Which pressure brings VAlGe2 (R3m) to the set volume per atom

The question is at which pressure the volume per atom of VAlGe2 (R3m) comes to 15.76 Å³, within 0.20 Å³. It is settled by LDA calculations run in CP2K. We can run at 0, 5, 10 and 20 GPa, nothing in between.

Starting at 0 GPa: 17.43 Å³.

Current result too high, and pressure lowers the volume per atom, so the search moves to 10 GPa. Result: 15.71 Å³.

Close enough to 15.76 Å³, and the search stops here.

By interpolation between the runs, the setting for exactly 15.76 Å³ is about 9.71 GPa.